### Setting the biaxial strain in the (11-20) plane to hit a target volume per atom for WO3 (P6/mmm)

The question was which biaxial strain in the (11-20) plane brings the volume per atom of WO3 (P6/mmm) to 15.3 Å³, give or take 0.1 Å³. I answered it with MS-B86bl runs in VASP. We can only run it at -2.4, -1.2, 0, +1.2 and +2.4 %.

I began with a run at +1.2 %. It came out at 15.6 Å³. So far the value is too high. Since stretching a crystal usually gives it more volume, the next setting should be -1.2 %. It gives 15.0 Å³. From the last two runs, a linear estimate gives roughly 0.0 %. So I ran 0 %, the nearest setting. That gave 15.3 Å³. This lies within the tolerance of the target. The search took three runs.